Calculations with VASP 6.6.1 at the rev-vdW-DF2 level were carried out candidate by candidate to find which of 10 crystals of two elements has a density of 7.222 g/cm³ within 0.200 g/cm³. The previously known mean atomic masses of the candidates are collected in the following table.

| candidate | structure | mean atomic mass (u) |
|---|---|---|
| AuO2 | Fmmm | 76.32 |
| CuS | P6_3/mmc | 47.80 |
| HgSe | Cmcm | 139.78 |
| ReTe2 | CdI2 type | 147.14 |
| NbW | CsCl type | 138.37 |
| TiH2 | fluorite | 16.63 |
| NiSe | R3m | 68.83 |
| Bi2S3 | C2/m | 102.83 |
| BaTe | rock salt | 132.47 |
| BSe | P-3m1 | 44.89 |

Among crystals of two elements, a higher mean atomic mass has mostly gone with a higher density in earlier results, and the choice of candidates is guided by this.

A first calculation for BSe gives 4.544 g/cm³.

As the result is too low, AuO2 was taken next because of its higher mean atomic mass, 76.32 u, and it gives 7.668 g/cm³.

On a linear estimate, the target should be met at a mean atomic mass near 71.83 u. NiSe, with a mean atomic mass of 68.83 u, is the nearest of the remaining crystals and gives 7.202 g/cm³.

With this result, the search has found the crystal it was looking for, after three runs.